This entry documents a search for the strain along [11-20] under uniaxial stress at which YHSe (P-6m2) attains a band gap of 1.42 eV (tolerance 0.01 eV), using PBEsol in GPAW. The search is restricted to the computed settings, namely -2.4, -1.2, 0, +1.2 and +2.4 %.

Starting at 0 %, the value obtained is 1.36 eV. The value is lower than required. A second run, at +2.4 %, is needed to see which way it changes, and it gives 1.23 eV. On a straight line through the last two results, the target lies at approximately -1.1 %. At -1.2 %, the closest available setting, the value is 1.43 eV. The result is close enough to 1.42 eV, so no further runs are needed. The search took three runs.